Finding the biaxial strain in the (001) plane that gives Al5Ga2InN8 (P-42m) a wanted volume per atom

We want the volume per atom of Al5Ga2InN8 (P-42m) to come to 11.45 Å³, within 0.01 Å³, by changing the biaxial strain in the (001) plane. Calculations with PET-OMat-S in UPET show when it does. The choice is limited to -1.5, -1, -0.5 and 0 %, the only settings at which runs can be made.

A first run at 0 % gives 11.51 Å³. The current value is too high. Since stretching a crystal usually gives it more volume, we choose −0.5 %, and the result is 11.45 Å³. This is within the tolerance, so the search stops here.